We determine the strain along [100] under uniaxial stress at which the mean nearest-neighbour distance of ZrHfSi2O8 (I-4m2) reaches 1.7245 Å within 0.0005 Å, using PBE calculations in VASP 6.6.1. We considered exclusively the values -1.2, 0, +1.2 and +2.4 %.

Starting from 0 %, the result is 1.7228 Å. Because stretching a crystal usually moves its atoms apart, a result that is too low points to +1.2 % as the next setting. This run gives 1.7244 Å. Agreement with the target of 1.7245 Å is within the tolerance, which concludes the search after two runs.